Search among crystals that contain sodium for a target electronic permittivity

Using VASP 6.6.1 and PBE, the electronic permittivity is calculated for candidates from a set of 17 crystals that contain sodium, one at a time, until a value within 0.09 of 3.92 is found.

The candidates and their band gap, as obtained in earlier calculations:

```
candidate	band gap (eV)
Na2HCl (R-3m)	3.973
CsNa2BO3 (Pmmn)	3.256
NaLi2TiCuSe4 (P-42m)	1.574
KNaTe (half-Heusler)	2.019
NaAg3Cl4 (P-43m)	1.855
RbNaH2O2 (Pm)	2.514
BaNa2MgP2O8 (P-3)	5.053
NaO (P-62m)	1.770
Na3LiH4 (Pm-3m)	3.554
NaLiCl2 (R-3m)	5.449
Na2TiCl6 (Fm-3m)	1.996
NaTiTlF6 (F-43m)	3.751
Na3ICl2 (P-3m1)	2.961
Na8SO3 (Pm-3m)	1.744
NaTi2BiO6 (R3)	2.783
NaLi6BiO6 (R-3m)	1.401
Na5Li3O4 (P-43m)	2.615
```

Among crystals that contain sodium, a larger band gap has mostly gone with a lower electronic permittivity in earlier results. The next candidate is chosen on this basis.

1. Starting with RbNaH2O2, the calculation yields an electronic permittivity of 2.20.
2. To raise the result, NaLi6BiO6 is chosen, whose band gap is smaller (1.401 eV). Its value is 3.87.

This crystal meets the criterion, which concludes the search.